## Search over biaxial strain in the (0001) plane for a target minimum optical phonon frequency in LiAlO2 (R-3m)

This search looks for the biaxial strain in the (0001) plane that brings the minimum optical phonon frequency of LiAlO2 (R-3m) to 274.49 cm⁻¹ within 2.00 cm⁻¹. All runs use PBEsol in the unnamed plane-wave code. Only the settings -2.4, -1.2, 0, +1.2 and +2.4 % were available for the runs.

A first run is made at 0 % and gives 251.77 cm⁻¹. Since the value is below the target and a single run gives no direction, a second run follows at +1.2 %, giving 240.14 cm⁻¹.

According to a straight line through the two latest runs, the target should be met near −2.3 %. The nearest setting, −2.4 %, gives 275.12 cm⁻¹. That result lies close enough to 274.49 cm⁻¹, so no further run is needed.